# Screening of crystals of space group P4/nmm for a prescribed maximum zone-centre phonon frequency without LO shift

Among 9 crystals of space group P4/nmm, one with a maximum zone-centre phonon frequency without LO shift of 271.75 cm⁻¹ within 10.00 cm⁻¹ is searched for. Each candidate is calculated in turn with r2SCAN using the unnamed code. The candidates are listed with their known mean atomic mass.

| candidate | mean atomic mass (u) |
|---|---|
| NaCuTe | 71.38 |
| SrCuTeF | 74.44 |
| NaAuTe | 115.85 |
| NaAgTe | 86.15 |
| MoSiGe | 65.55 |
| BaCdBiF | 119.43 |
| LaClO | 63.45 |
| NbCrN | 52.97 |
| MgAlSi | 26.46 |

Among crystals of space group P4/nmm, a higher mean atomic mass has mostly been found together with a lower maximum zone-centre phonon frequency without LO shift in earlier calculations, and the search is guided accordingly.

For NaAgTe, the first candidate, the maximum zone-centre phonon frequency without LO shift comes out as 142.35 cm⁻¹. Too low. A lower mean atomic mass is chosen next, that of MoSiGe (65.55 u), which yields 402.31 cm⁻¹. A straight line through the last two points meets the target at a mean atomic mass of about 75.90 u. The nearest remaining crystal is SrCuTeF (74.44 u), which gives 271.04 cm⁻¹. This crystal is therefore the one that was sought, and the search ends.